Calculations with r2SCAN+rVV10 in the unnamed plane-wave code are used to determine the share of S replaced by Te at which the lattice parameter a of WS2 (R3m) equals 3.4084 Å, within 0.0200 Å. Runs can be performed at 0, 33.3, 66.7, 83.3 and 100 %, and at no other setting.

Run 1 is made at 33.3 % and gives 3.2715 Å.

The result falls short of the target. To establish the direction, a second run is made at 0 %. It gives 3.1718 Å.

From a straight line through the two latest runs, the target lies at about 79 %. The nearest setting available is 83.3 %. It gives 3.4768 Å.

A linear estimate based on the last two runs points to about 65 %, and the nearest available setting, 66.7 %, yields 3.4057 Å.

This meets the target within the tolerance. In total, four runs were needed.